At what biaxial strain in its plane does the maximum zone-centre phonon frequency without LO shift of SnS2 (single layer) come to 338.00 cm⁻¹, within 1.00 cm⁻¹? I answered this with PW91 calculations in SIESTA 5.4.2. The calculations were limited to the settings 0, +0.75, +1.5 and +3 %. Any answer therefore refers to one of these values rather than to a point in between.

I started at 0 %, which gives 346.61 cm⁻¹. The first run used the setting at one end of the available range, and the value it gave was too high. This meant that only the settings on one side of it were left to try, so the next run used +0.75 %, which gave 342.48 cm⁻¹. A straight line through the last two runs reaches the target at about +1.56 %. The nearest available setting is +1.5 %, which gives 337.62 cm⁻¹. This is within the tolerance, so the search ended here.

All the calculations mentioned so far are collected in the table below, in chronological order.

```
strain (%)  max. phonon at Γ, no LO shift (cm⁻¹)
0                                         346.61
0.75                                      342.48
1.5                                       337.62
```